Which of 12 crystals of space group R-3m has a mean nearest-neighbour distance of 2.6236 Å, within 0.0300 Å? The mean nearest-neighbour distance is calculated with rVV10 in VASP 6.6.1, one candidate at a time.

For each candidate, the mean atomic mass is available in advance, as shown here.

| candidate | mean atomic mass (u) |
|---|---|
| Ta2Al3Ni | 83.59 |
| KGaO2 | 35.20 |
| GeTe | 100.11 |
| GeI2 | 108.81 |
| RbYS2 | 59.62 |
| GeB4 | 23.17 |
| KYS2 | 48.03 |
| MgAl2Se4 | 56.31 |
| PbSb2Te2S2 | 110.01 |
| GeSn3I8 | 120.33 |
| CdI2 | 122.07 |
| MgSc2Se4 | 61.44 |

Previous results for crystals of space group R-3m reveal that the mean atomic mass and the mean nearest-neighbour distance tend to rise together, those with a higher mean atomic mass mostly having a larger mean nearest-neighbour distance. This helps to narrow the search.

Beginning with MgAl2Se4, the mean nearest-neighbour distance is found to be 2.4322 Å.

Since the value is too low, the next candidate should have a higher mean atomic mass. Ta2Al3Ni, with 83.59 u, gives 2.6207 Å.

That matches the target of 2.6236 Å, so this crystal is the one being looked for.